Searching crystals of space group I4_1/amd that contain oxygen for a given density

Problem: 11 crystals of space group I4_1/amd that contain oxygen are candidates for a density of 6.1 g/cm³, within 0.2 g/cm³. We calculate them one by one with SevenNet-l3i5 in SevenNet.

For each candidate, the mean atomic mass is given:

| candidate | mean atomic mass (u) |
|---|---|
| Cu2PbO2 | 73.3 |
| TaO2 | 71.0 |
| Fe2PO5 | 27.8 |
| CeSnO4 | 53.8 |
| SiGeO4 | 27.5 |
| LaPO4 | 39.0 |
| LiGaO2 | 27.2 |
| TaBO4 | 42.6 |
| MgZnO2 | 30.4 |
| IrO2 | 74.7 |
| CaCu2O2 | 39.8 |

Use the trend found earlier for crystals of space group I4_1/amd that contain oxygen: a higher mean atomic mass mostly means a higher density. First, TaO2. Its density comes out as 9.6 g/cm³. This is too high, so a crystal with a lower mean atomic mass comes next: LaPO4, with a mean atomic mass of 39.0 u. It gives 4.6 g/cm³. A linear estimate places the target at about 48.6 u in mean atomic mass. Of the remaining crystals, CeSnO4 (53.8 u) is nearest. Result: 5.8 g/cm³. After three runs, the search for 6.1 g/cm³ stops without a match. The results and the search rule require a mean atomic mass between 53.8 u and 71.0 u, and none of the remaining candidates lies in that interval. The nearest value found was 5.8 g/cm³, for CeSnO4.